For RbScHf2O6 (Amm2), we seek the pressure that yields a lattice parameter b of 5.6610 Å to within 0.0050 Å, by means of PET-OMat-S calculations in UPET. The search is restricted to the discrete settings 0, 2.5, 5 and 7.5 GPa.

At 0 GPa, the first run returns 5.7373 Å.

The result to date is too high. It is established that pressure usually shortens the lattice parameters, so the search continues with 5 GPa, for which a value of 5.6746 Å is obtained.

Moving further in the same direction, to 7.5 GPa, is required, as the last step did not go far enough. The result is 5.6477 Å.

Neither of the neighbouring settings 5 GPa and 7.5 GPa reproduces 5.6610 Å within the tolerance, although their results lie on either side of it. The closest value, 5.6477 Å, is that of 7.5 GPa. A linear estimate between the two places the target at about 6.3 GPa.